Calculations with PBEsol in GPAW are used to find the pressure at which the lattice parameter b of SiPbN2F2 (Cmmm) comes to 7.374 Å, within 0.009 Å. The available runs cover 0, 2.5, 5 and 7.5 GPa and nothing in between.

A first run at 5 GPa returns 7.401 Å. So far the result is too high, and pressure usually shortens the lattice parameters. That points the search toward 7.5 GPa, where the value becomes 7.357 Å. Between 5 GPa and 7.5 GPa, neighbours among the available settings, the results bracket the target of 7.374 Å without either landing inside the tolerance. 7.5 GPa comes closest, at 7.357 Å. Linear interpolation places the target at about 6.5 GPa.